Finding the biaxial strain in the (001) plane that gives Cd3SeS2 (C2/m) the wanted mean nearest-neighbour distance

The task here is to find the biaxial strain in the (001) plane at which Cd3SeS2 (C2/m) has a mean nearest-neighbour distance of 2.649 Å, allowing 0.003 Å either way. The calculations use PET-MAD-S 1.6 in UPET. The settings at which I am able to carry out runs are -3.6, -2.4, -1.2 and 0 %.

My first run is at -2.4 %. The result is 2.677 Å. My result is too high at this point. Since stretching a crystal usually moves its atoms apart, the next setting should be -3.6 %. It gives 2.650 Å. This result lies within the tolerance of the target value, so no further run is needed.